Search among crystals that contain zirconium for a target band gap

This search covers 10 crystals that contain zirconium. It looks for a band gap of 2.89 eV, within 0.20 eV. Each run is an SCAN calculation in VASP 6.6.1 for a single candidate. The crystal structures had been relaxed with LDA before these calculations.

The mean atomic mass is available for all candidates. The table shows it.

| candidate | mean atomic mass (u) |
|---|---|
| ZrO2 (P4_2/nmc) | 41.07 |
| Zr4ZnPt (C2/m) | 104.23 |
| SrZrN2 (R-3m) | 51.71 |
| ZrTiSi4 (Amm2) | 41.91 |
| ZrTaN2 (P-6m2) | 75.05 |
| ZrSnO4 (Cmmm) | 45.66 |
| ZrTiCl2F2 (P-6m2) | 41.33 |
| Ba2ZrPbO6 (P4/mmm) | 66.91 |
| Zr3TiSe8 (Pmm2) | 79.44 |
| Y4ZrHfSi2O14 (Cm) | 41.16 |

For crystals that contain zirconium, earlier results link the mean atomic mass to the band gap. A higher mean atomic mass mostly means a smaller band gap. Candidates are chosen accordingly.

The first calculation is for Zr3TiSe8. The result is 0.46 eV. Since the value is too low, SrZrN2 follows. Its mean atomic mass of 51.71 u is lower. The calculation gives 0.52 eV. The last result is too low. A crystal with a lower mean atomic mass is next. This is ZrO2, with a mean atomic mass of 41.07 u. It gives 4.58 eV. Linear estimate: mean atomic mass of about 45.50 u. Nearest remaining candidate: ZrSnO4, at 45.66 u. Result: 2.91 eV. This crystal is the one sought. The search ends after four runs.